Finding a target minimum optical phonon frequency among crystals that contain tin

Among 10 crystals that contain tin, one is sought whose minimum optical phonon frequency lies within 2 cm⁻¹ of 29 cm⁻¹. Candidates are calculated one after the other, using PET-OMAD-S in UPET. The table lists the volume per atom of each candidate, taken from earlier calculations.

| candidate | structure | volume per atom (Å³) |
|---|---|---|
| NaSnN | P6_3mc | 17.356 |
| Sc3SnB | Pm-3m | 19.486 |
| Ag3PtSn4 | P2/m | 21.824 |
| Cu2AgAuSn2 | I4mm | 17.677 |
| Sn3TeSe2 | P-3m1 | 27.801 |
| Si2SnC3 | Imm2 | 14.265 |
| In3Ag3SnSb | Pm | 22.782 |
| Ag2Sn | antifluorite | 21.900 |
| ZrTiSn2S8 | C2/m | 21.981 |
| Si3Ge5Sn2 | R3m | 23.987 |

The choice is guided by earlier results for crystals that contain tin. In these, a larger volume per atom mostly comes with a lower minimum optical phonon frequency.

Sc3SnB is calculated first. It gives 127 cm⁻¹.

This is too high. A crystal with a larger volume per atom is next: Sn3TeSe2, with 27.801 Å³. It gives 28 cm⁻¹.

This crystal is the match. The search took two runs.